We wanted to find the pressure at which InAuSeS (R3m) had a volume per atom of 20.1 Å³, give or take 0.1 Å³. For that we ran PBE in CP2K. Only the settings 0, 2, 4 and 6 GPa are admissible for the calculations.

Our first try was at 0 GPa, which came out at 21.5 Å³. Since pressure lowers the volume per atom, and our value was too high, we went to 4 GPa next. It came out at 20.5 Å³. Going by a straight line through the two latest results, the target sat at roughly 5.6 GPa. The closest setting on offer was 6 GPa, which came out at 20.1 Å³. That landed within the tolerance, which ended the search.